At which share of Hf replaced by Sn does the volume per atom of ZrHf3O8 (I-42m) reach 11.42 Å³, within 0.03 Å³? I answer this with MACE-MPA-0 calculations in MACE. My calculations cover 0, 33.3, 66.7 and 100 % and nothing else.

The first run, at 66.7 %, gives 11.79 Å³. The result lies above the target, but the direction is not yet clear from one run, so I try 100 %. That gives 11.91 Å³. The last step went the wrong way, so I go to 0 % instead, which gives 11.41 Å³. This falls within the tolerance, so I ended the search.